Target: an electron affinity of 3.4 eV for CdTe (wurtzite), to within 0.1 eV, by varying the thickness of a film with (10-10) faces. Calculations were done with MS2 in GPAW 26.7.0. All structures were relaxed with PBEsol before these calculations. The settings open to us are limited to 4, 7.9, 11.9 and 15.8 Å.

Starting at 11.9 Å, we obtain 3.9 eV.

The value lies above the target, so a second point at 4 Å was calculated to fix the direction. It gives 3.4 eV.

This is close enough to 3.4 eV, and the search ends after two runs.